# Screening crystals of three elements for a target minimum optical phonon frequency

The task is to find, among 10 crystals of three elements, a crystal with a minimum optical phonon frequency of 88 cm⁻¹, within 5 cm⁻¹. Candidates are calculated one at a time with PET-OMat-S in UPET 0.3.1. The table lists the bulk modulus of the candidates, as obtained in earlier calculations.

| candidate | structure | bulk modulus (GPa) |
|---|---|---|
| VGaSb | P3_112 | 124.9 |
| Mg2CdBi2 | P-3m1 | 37.8 |
| Al4GaCo5 | P4/mmm | 174.9 |
| Ti4SiN3 | P6_3/mmc | 220.5 |
| TiMoSi2 | Pmn2_1 | 170.9 |
| Al2CoRu | P4/mmm | 180.4 |
| GaIn2As3 | P3m1 | 51.5 |
| Al2SbAs | Pmn2_1 | 57.0 |
| LiMg10Pb | P-62m | 31.6 |
| NiPtRu2 | Cmmm | 253.3 |

Among crystals of three elements, those with a higher bulk modulus have mostly had a higher minimum optical phonon frequency in earlier results, and the search uses this as a guide.

1. The first candidate is Al4GaCo5, with a calculated minimum optical phonon frequency of 97 cm⁻¹.
2. This is above the target, so the next candidate has a lower bulk modulus: TiMoSi2, with a bulk modulus of 170.9 GPa. It gives 166 cm⁻¹.
3. The result of TiMoSi2 did not follow the working rule and moved away from the target. Other factors besides the bulk modulus are involved, and further candidates are calculated. With the result too high, the search turns to a lower bulk modulus. LiMg10Pb, with 31.6 GPa, gives 57 cm⁻¹.
4. Linear estimation from the last two results places the target near a bulk modulus of 71.2 GPa. The closest remaining candidate is Al2SbAs, at 57.0 GPa, which gives 61 cm⁻¹.
5. Too low. Moving to a higher bulk modulus, the next candidate is VGaSb (124.9 GPa), with a result of 86 cm⁻¹.

The search ends here, since this crystal meets the target within the tolerance.